The task is to find the biaxial strain in the (001) plane at which the density of VPt2Se6 (C2/m) reaches 8.67 g/cm³, within 0.01 g/cm³. Calculations with PBE+D3(BJ) in GPAW answer it. Only -4.5, -3, -1.5 and 0 % can be used. Other settings are not available for runs.

At -3 %, the first calculation gives 8.64 g/cm³. The value so far is too low. It is known that stretching a crystal usually lowers its density. The next setting is therefore -4.5 %. It gives 8.71 g/cm³. Settings -4.5 % and -3 % are adjacent. One result lies above 8.67 g/cm³ and the other below. Neither falls within the tolerance. The search stops here. The nearest result is 8.64 g/cm³, from -3 %. A straight-line estimate for the target is about -3.6 %.